Screening crystals that contain titanium for a given density of states near the Fermi level

Among 11 crystals that contain titanium, a crystal with a density of states near the Fermi level of 0.477 states/eV per atom is sought, with a tolerance of 0.030 states/eV per atom. Each candidate is calculated in turn, using PBEsol in VASP 6.6.1. Earlier calculations give the volume per atom of every candidate. These values are collected in the table below.

| candidate | structure | volume per atom (Å³) |
|---|---|---|
| MgTiB4 | Pmmm | 8.835 |
| TiTaMo2 | Heusler | 15.841 |
| Ca2TiCrO6 | P4/mmm | 10.864 |
| HfTi3CN | Amm2 | 13.209 |
| TiFeBi2O6 | C2/m | 11.715 |
| KTiSeO | Pmm2 | 23.195 |
| BaTi2Sb2S | P4/mmm | 23.763 |
| TiAlIr4 | F-43m | 15.621 |
| Ti3Ag | Cu3Au type | 16.390 |
| TiVC | P3m1 | 11.564 |
| Ti3WSi4 | Pmm2 | 14.483 |

Within crystals that contain titanium, earlier results show a trend. Those whose volume per atom is larger mostly have a density of states near the Fermi level that is higher. This trend guides which candidate is taken next.

The first candidate is Ca2TiCrO6. Its density of states near the Fermi level comes out as 0.262 states/eV per atom. A result that is too low calls for a larger volume per atom. The candidate HfTi3CN has 13.209 Å³. It yields 0.566 states/eV per atom. Line through the last two results: volume per atom ≈ 12.522 Å³. Nearest candidate left is TiFeBi2O6 at 11.715 Å³. It gives 0.475 states/eV per atom. This value is within the tolerance. The search thus ends after three runs with this crystal.